**Finding the thickness of a film with (11-20) faces that gives SiC (R-3m) a chosen surface energy**

The aim is to find the thickness of a film with (11-20) faces at which SiC (R-3m) has a surface energy of 2.541 J/m², to within 0.004 J/m². Each trial setting is calculated with PET-OMat-S using UPET. Runs are available at 4.6, 6.2, 7.7 and 9.3 Å and at no other settings.

We begin at 4.6 Å and obtain 2.359 J/m². With the starting setting at the edge of what is available and its result below the target, the search can only proceed in one direction. It moves to 6.2 Å, where the calculation returns 2.486 J/m². The last step did not go far enough, although its direction was right. A run further along, at 7.7 Å, yields 2.529 J/m². The last step went the right way but not far enough, so the next run is at 9.3 Å, further on. It gives 2.540 J/m². That is within the tolerance, and the search stops here, after four runs in total.